Crystals that contain magnesium: selection by minimum direct gap

Calculations with PBEsol in VASP 6.6.1, made for one candidate at a time, are used to identify which of 9 crystals that contain magnesium has a minimum direct gap of 5.445 eV, within 0.200 eV.

Earlier calculations give the volume per atom of each candidate, as listed below.

\begin{tabular}{lrr}
\hline
candidate & structure & volume per atom (Å³) \\
\hline
Mg4HgS5 & R3m & 23.11 \\
Mg3ZnF8 & Pmmm & 11.10 \\
Mg5ZnSe6 & Cmmm & 19.92 \\
Mg2Zn3O5 & I-4m2 & 11.87 \\
Li4MgCdO4 & C2/m & 10.93 \\
Mg2P2O7 & C2/m & 10.67 \\
MgZnO2 & Ima2 & 11.85 \\
Mg2SnH2O5 & Imm2 & 13.86 \\
MgZn2CdSe4 & P3m1 & 24.78 \\
\hline
\end{tabular}

Guided by earlier results for crystals that contain magnesium, in which a larger volume per atom mostly came with a smaller minimum direct gap, the search picks its candidates accordingly.

For the first candidate, Mg2Zn3O5, the minimum direct gap comes out as 1.334 eV. Since the result falls short of the target, the next candidate is Mg2P2O7, with a smaller volume per atom of 10.67 Å³. Its result is 5.593 eV. That crystal meets the target of 5.445 eV, and the search stops here.